The aim was to find, among 13 crystals that contain tungsten, a crystal whose formation energy equals −1.2672 eV/atom to within 0.1000 eV/atom. Each candidate was calculated in turn using PBEsol in VASP 6.6.1. Values of volume per atom for each candidate, taken from earlier calculations, are listed below.

| candidate | structure | volume per atom (Å³) |
|---|---|---|
| Ca3WO6 | P2_1/c | 12.8 |
| TiTaWN3 | P-6 | 10.6 |
| ScWO4 | Cmmm | 11.6 |
| Cr5W3 | Cmm2 | 13.1 |
| CoIr3W2 | R-3m | 14.3 |
| TaW6Mo | P2/m | 15.9 |
| TaW2Mo3 | Cmm2 | 15.8 |
| Ta2NbWC4 | R3m | 10.8 |
| AlW2N | P6_3/mmc | 12.7 |
| AgW2O6 | Fm-3m | 12.7 |
| WMo2 | I4/mmm | 15.5 |
| TaNbW4 | F-43m | 17.1 |
| W4GeC3 | P-43m | 15.0 |

In previous work on crystals that contain tungsten, crystals with a larger volume per atom were found for the most part to have a higher formation energy. This observation informed the order in which candidates were examined.

1. WMo2 was calculated first, with a formation energy of −0.0089 eV/atom.
2. With the result above the target, the search moved to Cr5W3, whose volume per atom is smaller at 13.1 Å³, and obtained 0.1298 eV/atom.
3. Cr5W3 did not follow the expected trend and moved the result away from the target. Since the volume per atom evidently does not account for everything, further candidates were calculated. To lower the value, a candidate with a smaller volume per atom was selected. TiTaWN3, with 10.6 Å³, gave −1.2136 eV/atom.

This crystal thus satisfies the target of −1.2672 eV/atom and concludes the search.